The transverse strain of NiPtSiGe (Pmn2_1) is to be brought to -0.26 %, within 0.07 %, by a suitable choice of strain along [001] under uniaxial stress. The calculations use CHGNet 0.3.0 in the chgnet package. The choice is limited to -1.6, -0.8, +0.8 and +1.6 %, since these are the only settings at which runs can be made.

A first run is made at +1.6 %. It gives -0.65 %. Here the value is too low, and a crystal that is stretched in one direction usually shrinks across it. This points to -0.8 % as the next setting, which yields 0.33 %.

Drawing a straight line through the two latest points puts the target at roughly +0.64 %. At +0.8 %, the nearest available setting, the result is -0.31 %. The target, -0.26 %, is reached within the tolerance, so the search ends.